### Looking through crystals of space group C2/m that contain oxygen for a given volume per atom

The question is which of 9 crystals of space group C2/m that contain oxygen has a volume per atom of 13.34 Å³, within 0.10 Å³. The volume per atom is calculated for one candidate at a time with PBE+U in VASP 6.6.1. Each candidate's mean atomic mass is already available and appears in the table below.

```
candidate    mean atomic mass (u)
LaMn7O12                    35.77
K2Ti7Cr2O19                 27.37
Li2CoOF3                    20.83
Na2VMnO4                    26.98
BaY2Cr2O7                   44.26
Na2CoS2O6                   24.09
Sr5Cr4NiO14                 38.70
FeSn3O2F10                  39.62
Rb2V8O17                    31.50
```

For crystals of space group C2/m that contain oxygen, those whose mean atomic mass is higher have mostly had a volume per atom that is larger as well, according to earlier results. That guides which candidate comes next.

I start with Rb2V8O17, which gives 13.69 Å³. Since the value is too high, a lower mean atomic mass is needed. Na2VMnO4 has 26.98 u and gives 11.35 Å³. The result is below the target. I turn to a crystal with a higher mean atomic mass, K2Ti7Cr2O19 (27.37 u), which gives 12.23 Å³. Summary after three runs: the search found no crystal. With 13.34 Å³ as the target, the search rule and the results in hand place the wanted mean atomic mass between 27.37 u and 31.50 u, and no remaining candidate has a value there. The closest result was 13.69 Å³, for Rb2V8O17.